Goal: a minimum direct gap of 2.71 eV, within 0.20 eV, among 9 crystals of space group C2. The minimum direct gap comes from r2SCAN calculations in the unnamed code, one candidate at a time. These calculations start from structures relaxed earlier with PBEsol. The following table gives the known mean atomic mass for every candidate.

```
candidate     mean atomic mass (u)
Sn3CO8                        41.3
Si3CO8                        18.7
YScSi2O7                      27.5
AlGaAg2As2I2                  89.5
Ge3CO8                        29.8
CsCuH2O2                      38.4
KCuH2O2                       22.8
Au4N3Cl3                      93.6
SiSn3O8                       42.7
```

Earlier results for crystals of space group C2 show that those with a higher mean atomic mass mostly have a smaller minimum direct gap. This guides the choice of the next candidate. First candidate: YScSi2O7, with a minimum direct gap of 5.56 eV. That is too high, so the next candidate should have a higher mean atomic mass: AlGaAg2As2I2, with 89.5 u. It gives 1.04 eV. Below target. The next choice is SiSn3O8, with a lower mean atomic mass of 42.7 u, giving 2.70 eV. This is the crystal that was looked for, so the search ends here.